The task was to identify, among 12 crystals of two elements, a crystal with a minimum direct gap of 0.706 eV ± 0.050 eV. I calculated candidates one by one using rVV10 in Quantum ESPRESSO.

The volume per atom of each candidate is known from earlier calculations and is listed below.

| candidate | structure | volume per atom (Å³) |
|---|---|---|
| SiC | zinc blende | 10.66 |
| WS2 | P6_3/mmc | 18.49 |
| MoTe2 | P6_3mc | 27.00 |
| GaN | P-6m2 | 14.22 |
| BP | Fmm2 | 16.99 |
| GaP | wurtzite | 20.99 |
| AlAs | zinc blende | 23.91 |
| PtO2 | CdI2 type | 11.85 |
| GaN | Fmm2 | 14.26 |
| PbSe | Cmcm | 29.28 |
| SnO | P4/nmm | 18.52 |
| PtS2 | CdI2 type | 18.96 |

Among crystals of two elements, earlier results indicate that a larger volume per atom usually comes with a smaller minimum direct gap. This tells me which candidate to try. I started with BP and obtained 0.869 eV. Since the value exceeds the target, I took WS2, whose volume per atom is larger at 18.49 Å³. The result was 1.692 eV. Against the rule of thumb, WS2 moved away from the target. Since the volume per atom does not decide everything, I carried on. Since the value exceeds the target, I took AlAs, whose volume per atom is larger at 23.91 Å³. The result was 1.537 eV. To bring the value down, I picked PbSe, with a larger volume per atom (29.28 Å³), and got 0.717 eV. The calculation for PbSe gave 0.717 eV, which meets the target of 0.706 eV. The search took four runs.